# Finding the number of layers that gives HfSe2 (CdI2 type) the wanted band gap

Here the target is a band gap of 0.84 eV for HfSe2 (CdI2 type), within 0.01 eV, and the quantity we vary is the number of layers. Calculations are done with r2SCAN+rVV10 in VASP. Before the calculations, all structures were relaxed with a different method, PBE+D3(BJ). Keep in mind that calculations are available only at 1, 2, 3 and 4 layers, so the answer has to be one of these settings.

We start at 4 layers and obtain 0.67 eV.

A value that is too low at an extreme setting leaves only one direction open. Accordingly, 2 layers was examined next, and it gave 0.74 eV.

Continuing in the same direction to 1 layer, we find 0.84 eV.

This meets the target of 0.84 eV within the tolerance, so no further runs are needed.